# A search of films with (010) faces that contain selenium for a prescribed ionisation energy

One of 11 films with (010) faces that contain selenium is to be identified whose ionisation energy comes to 6.22 eV, within 0.07 eV. The candidates are calculated in turn with PBE0@PBE in GPAW. The structures used here are those obtained earlier by relaxation with PBE. Values of the band gap are available for every candidate from prior calculations. They are given in the table.

```json
[
  {"candidate": "AlAgSeS(010)", "crystal structure": "Cc", "film": "12.5 Å", "band gap (eV)": 3.408},
  {"candidate": "Zn2CdSe3(010)", "crystal structure": "Imm2", "film": "6.2 Å", "band gap (eV)": 3.240},
  {"candidate": "Pb5SeS4(010)", "crystal structure": "C2/m", "film": "4.3 Å", "band gap (eV)": 3.109},
  {"candidate": "Zn2SeS(010)", "crystal structure": "Pmc2_1", "film": "6.8 Å", "band gap (eV)": 3.556},
  {"candidate": "Ga4TeSe5(010)", "crystal structure": "–", "film": "12 Å, Te at the surface", "band gap (eV)": 2.690},
  {"candidate": "BaSeS(010)", "crystal structure": "Cc", "film": "9.9 Å", "band gap (eV)": 2.946},
  {"candidate": "Cd4SeS3(010)", "crystal structure": "Cm", "film": "4.2 Å", "band gap (eV)": 3.892},
  {"candidate": "Ga2Se3(010)", "crystal structure": "–", "film": "12 Å, Se at the surface", "band gap (eV)": 2.846},
  {"candidate": "LiInSe2(010)", "crystal structure": "Pna2_1", "film": "4.3 Å", "band gap (eV)": 3.862},
  {"candidate": "SnPb2SeS2(010)", "crystal structure": "Cm", "film": "6.4 Å", "band gap (eV)": 1.746},
  {"candidate": "Ga4Se5S(010)", "crystal structure": "–", "film": "12 Å, S at the surface", "band gap (eV)": 2.856}
]
```

Among films with (010) faces that contain selenium, a larger band gap has mostly gone with a higher ionisation energy in earlier results, and the choice is made accordingly.

Starting with AlAgSeS(010), one obtains 6.95 eV. Being above the target, the result points to a crystal with a smaller band gap. For Ga2Se3(010), with 2.846 eV, the calculation gives 6.42 eV. Joining the two most recent results by a straight line indicates a band gap of about 2.634 eV. Among those left, Ga4TeSe5(010) (2.690 eV) lies nearest and gives 6.17 eV. The crystal sought has thereby been found, after three runs in total.